Calculations with LDA in Quantum ESPRESSO 7.5 were used to locate the biaxial strain in the (001) plane at which the mean nearest-neighbour distance of WSi2 (I4/mmm) came to 2.563 Å, within 0.004 Å. Only the settings -3.6, -2.4, -1.2 and 0 % were available for the calculations.

At 0 %, the initial run resulted in 2.579 Å. Because stretching a crystal usually moves its atoms apart and the last result was too high, the search proceeded to -1.2 %. This run gave 2.574 Å. A linear estimate from the last two runs placed the target near -3.8 %. The run at -3.6 %, the closest available setting, yielded 2.537 Å. Drawing a straight line through the last two points gave an estimate of about -1.9 %. The nearest available setting was -2.4 %, which gave 2.555 Å. The results for -2.4 % and -1.2 %, adjacent among the available settings, enclosed the target of 2.563 Å, but both missed the tolerance. With 2.555 Å, -2.4 % was the closer of the two. A linear estimate between them located the target near -1.9 %.